### Searching over the share of Ge replaced by Si for a target heat capacity at 300 K in Ge (diamond)

Using VASP 6.6.1 with PBEsol, we search for the share of Ge replaced by Si at which the heat capacity at 300 K of Ge (diamond) equals 21.72 J/(K·mol of atoms) within 0.20 J/(K·mol of atoms). Calculations can only be run at the following settings: 0, 12.5, 50, 87.5 and 100 %.

A first run at 12.5 % yields 22.83 J/(K·mol of atoms). The result is above the target. To find which way to go, we make a second run at 0 %, which gives 23.22 J/(K·mol of atoms). From a straight line through the two most recent points, the target lies near 48 %. At 50 %, the nearest available setting, the result is 21.61 J/(K·mol of atoms). The target of 21.72 J/(K·mol of atoms) is met within the tolerance, and the search ends here.